Selecting a crystal from crystals of three elements by its transverse speed of sound

To find the crystal among 9 crystals of three elements whose transverse speed of sound is 3.23 km/s, within 0.03 km/s, the candidates were calculated one by one with VASP 6.6.1 at the BLYP level. For each of the candidates, the mean nearest-neighbour distance had already been calculated previously, and the values are listed below.

```
candidate,mean nearest-neighbour distance (Å)
TiNbAl2 (P4/mmm),2.8700
BaTaO3 (cubic perovskite),2.2628
LiZnAs (half-Heusler),2.6359
HfGeO4 (Cmmm),1.9837
BaZrO3 (cubic perovskite),2.3174
BaTiO3 (cubic perovskite),2.2083
V2FeMo (Heusler),2.6033
LiZnP (half-Heusler),2.5361
V2FeW (Heusler),2.6125
```

For crystals of three elements, earlier results indicate that a larger mean nearest-neighbour distance usually goes together with a lower transverse speed of sound. This helped in deciding which candidate to try.

The search begins with HfGeO4, for which the calculation gives 3.78 km/s.

The result is too high, which points to a larger mean nearest-neighbour distance. The next candidate is therefore BaTaO3, with a mean nearest-neighbour distance of 2.2628 Å, and it gives 3.23 km/s.

As this falls within the allowed deviation from 3.23 km/s, this crystal is the one that was sought, and the search stopped here.